The task is to find the thickness of a film with (100) faces at which CuAu2Pt3 (C2/m) has a work function of 4.920 eV. A deviation of 0.003 eV is allowed. Each run is a calculation with BLYP, done in SIESTA. Before these calculations, the structures had been relaxed with PBE. A calculation is possible at 4.3, 8.6, 12.9 and 17.3 Å, but at no other setting.

Start with 4.3 Å. The calculation returns 5.070 eV. Since the first run sits at the end of the range and gives a value that is too high, only one direction is open. We try 12.9 Å. This gives 4.918 eV. The result lies within the tolerance. We are done after two runs.